# Finding the strain along [001] under uniaxial stress at which CuAg2Sn (Pmm2) reaches the wanted mean nearest-neighbour distance

The task is to find the strain along [001] under uniaxial stress giving CuAg2Sn (Pmm2) a mean nearest-neighbour distance of 2.8354 Å, to within 0.0008 Å. Runs are done with r2SCAN in VASP. Runs are possible only at -1, -0.5, 0, +0.5 and +1 %.

Run 1 at 0 % gives 2.8395 Å. So far the result is too high, and stretching a crystal usually moves its atoms apart. The search therefore moves to −1 %, giving 2.8329 Å. A linear estimate from the last two runs puts the target near −0.62 %. We run at −0.5 %, the closest available setting, and get 2.8369 Å. Outcome: no suitable setting. The results for the neighbours −1 % and −0.5 % enclose 2.8354 Å, both outside the tolerance. −0.5 % is closest, giving 2.8369 Å. The line through both results meets the target at roughly −0.69 %.

The runs described above are collected below in the order they were carried out.

```
strain (%)  mean nearest-neighbour distance (Å)
0                                        2.8395
−1                                       2.8329
−0.5                                     2.8369
```